**Searching crystals of space group P4/mmm for a target maximum zone-centre phonon frequency without LO shift**

Goal of this workflow: among 12 crystals of space group P4/mmm, find one whose maximum zone-centre phonon frequency without LO shift is within 20.0 cm⁻¹ of 108.8 cm⁻¹. The candidates are calculated one at a time in VASP 6.6.1 at the PBE level.

Each candidate's volume per atom is known from previous calculations and is listed below.

```
candidate   volume per atom (Å³)
LiZr2SbO6                   14.0
LiZr2AsO6                   13.8
LiZr2BiO6                   14.1
Ti2CoCu                     13.9
TaCu2Ru                     14.0
NaBiS2                      23.3
Pb2SbI                      36.3
BaPd2P2                     21.0
KScTi2O6                    11.6
CoNiSi4                     13.0
Sr3Zr2SnO9                  14.3
ZrNbN2                      11.4
```

For crystals of space group P4/mmm, earlier calculations suggest that as volume per atom rises, maximum zone-centre phonon frequency without LO shift tends to fall. The choice of the next candidate follows this trend. We start with KScTi2O6, which gives 808.5 cm⁻¹. Above target. Going to a larger volume per atom, we calculate Pb2SbI (36.3 Å³) and get 98.6 cm⁻¹. The result lies within the tolerance, which makes this crystal the answer.